Searching crystals that contain titanium for a given formation energy

A formation energy of -3.50 eV/atom, to within 0.10 eV/atom, is wanted from among 10 crystals that contain titanium. The formation energy is worked out in CP2K with PBE, one crystal at a time. From earlier calculations, the candidates have the following values of mean nearest-neighbour distance.

<table>
<tr><th>candidate</th><th>structure</th><th>mean nearest-neighbour distance (Å)</th></tr>
<tr><td>Y2HfTiO7</td><td>Cm</td><td>1.95</td></tr>
<tr><td>TiTaSi2</td><td>R-3m</td><td>2.55</td></tr>
<tr><td>HfTi2VSi4</td><td>Pmmm</td><td>2.58</td></tr>
<tr><td>TiGaO3</td><td>R3c</td><td>1.97</td></tr>
<tr><td>Ti2SiO</td><td>Cmmm</td><td>2.16</td></tr>
<tr><td>TiTaN2</td><td>P3m1</td><td>1.98</td></tr>
<tr><td>TiS</td><td>zinc blende</td><td>2.37</td></tr>
<tr><td>ZrTiCu2</td><td>Pmma</td><td>2.61</td></tr>
<tr><td>BaTi2PbO6</td><td>I4mm</td><td>2.04</td></tr>
<tr><td>TiAlWC</td><td>P-6m2</td><td>2.28</td></tr>
</table>

Earlier results suggest a rule for crystals that contain titanium. Those with a larger mean nearest-neighbour distance mostly show a higher formation energy, and the next candidate is picked accordingly. Starting with Ti2SiO, the result is -1.21 eV/atom. Above the target, so the search moves to a smaller mean nearest-neighbour distance. Y2HfTiO7, with 1.95 Å, gives -3.45 eV/atom. This is the crystal in question, and the search ends.